# Setting share of Si replaced by Sn for a target mean nearest-neighbour distance in Si (P6_3/mmc)

Which share of Si replaced by Sn gives Si (P6_3/mmc) a mean nearest-neighbour distance of 2.4346 Å? The tolerance is 0.0300 Å. Runs with PBE in CP2K settle this. The permitted settings are 0, 25, 50, 75 and 100 %. Runs at other settings are not possible.

Starting at 50 % gives a value of 2.6336 Å.

The target is lower. With one run only, the way to go is unclear. The next run is at 25 %. It gives 2.4392 Å.

This lies within the tolerance, and the search ends.